# A target band gap among crystals that contain lutetium

Here we search among 10 crystals that contain lutetium for one with a band gap of 1.649 eV, within 0.200 eV. Each candidate is calculated in turn with LDA in VASP.

Before starting, we gather the formation energies of the candidates from earlier calculations, as shown in the table below.

```
candidate           formation energy (eV/atom)
Lu2SiGe (Pmn2_1)                       -0.8901
LuNbSe2O2 (P-4m2)                      -1.5342
LaLuAl2O6 (Imm2)                       -3.7724
LuB4 (P4/mbm)                          -0.5658
LuYO3 (P3m1)                           -4.0268
LuAl2BiO6 (P4/mmm)                     -3.0332
Lu2Au2GeSn (P3m1)                      -0.7992
LuHf2NbO8 (Cmm2)                       -3.6879
Lu2YGaO6 (P-6m2)                       -3.4247
LuAlGa2S6 (R3)                         -1.1293
```

Among crystals that contain lutetium, a higher formation energy has mostly gone together with a smaller band gap in earlier results. This helps us decide which candidate to try.

LuB4 goes first, with a band gap of 0.000 eV. To bring the result up, we choose LuNbSe2O2, whose formation energy is lower at -1.5342 eV/atom. The calculation gives 0.000 eV. Too low, so we move to a lower formation energy and try Lu2YGaO6 (-3.4247 eV/atom). Its result is 2.967 eV. The result is above the target, so we pick a crystal with a higher formation energy. LuAl2BiO6, at -3.0332 eV/atom, gives 2.511 eV. The results so far and the rule that guided the search indicate that the crystal we are after should have a formation energy between -3.0332 eV/atom and -1.5342 eV/atom. None of the untried candidates falls in that range, so the search ends here without a match. The closest result was that of LuAl2BiO6, at 2.511 eV.